The question is at which share of Na replaced by Cs the volume per atom of NaCl (rock salt) reaches 21.641 Å³, within 1.000 Å³. It is answered by calculations with PBEsol in VASP 6.6.1. At settings other than 0, 25, 50, 75 and 100 %, no runs could be done.

A first run is made at 100 %. It gives 41.045 Å³. At the outermost setting the first result exceeds the target. The remaining candidates all lie on one side of it, so 75 % follows, with the result 37.995 Å³. Since the result moved toward the target without reaching it, the next run is made further on, at 25 %. It yields 29.355 Å³. The direction was correct, the step too small. Continuing to 0 % gives 21.884 Å³. Since this value satisfies the tolerance, the search terminates after four runs.